The task is to find which of 13 crystals that contain gallium has a band gap of 1.0 eV, within 0.1 eV. The band gap is calculated for one candidate at a time with PBE+D3 in GPAW 26.7.0. These calculations start from structures relaxed with another method, PBEsol.

The table below gives the known mean atomic mass for every candidate.

| candidate | structure | mean atomic mass (u) |
|---|---|---|
| Ga2AsP | I-42d | 61 |
| Ga3As2P | Imm2 | 65 |
| Ga5InAs2P4 | P1 | 61 |
| Al2Ga2In4SbAs7 | Amm2 | 81 |
| Al2GaInS6 | R3 | 43 |
| AlGaIn2Se6 | P-6m2 | 80 |
| GaAlN2 | P3m1 | 31 |
| AlGa2P3 | Imm2 | 43 |
| GaIn2Sb2N | I-4m2 | 93 |
| Lu2GaInSe6 | P-6m2 | 101 |
| Ga2SiGeO7 | Cm | 32 |
| AlGaIn2S6 | P-6m2 | 52 |
| Ga5AsP4 | Cm | 55 |

Among crystals that contain gallium, a higher mean atomic mass mostly goes with a smaller band gap, according to earlier results. This guides the choice of candidates.

Calculation of Ga2SiGeO7 comes first and gives 2.8 eV. With the value too high, Ga3As2P follows, with a higher mean atomic mass of 65 u. It yields 1.0 eV. This crystal is the one that was looked for, and the search ends after two runs.